Finding the strain along [001] under uniaxial stress that gives ZrS2 (P2_1/c) the wanted minimum direct gap

For ZrS2 (P2_1/c), we search for the strain along [001] under uniaxial stress that gives a minimum direct gap of 1.91 eV within 0.01 eV, calculating each setting with HSE06@PBE in GPAW 26.7.0. Before the calculations, all structures were relaxed with a different method, PBEsol. Keep in mind that calculations are available only at -0.75, 0, +0.75 and +1.5 %, so the answer has to be one of these settings.

We start at 0 % and obtain 1.94 eV. Since the result lies above the target and a single run shows no trend, we add a run at +0.75 %. It gives 1.91 eV. That is within the tolerance, which ends the search after two runs.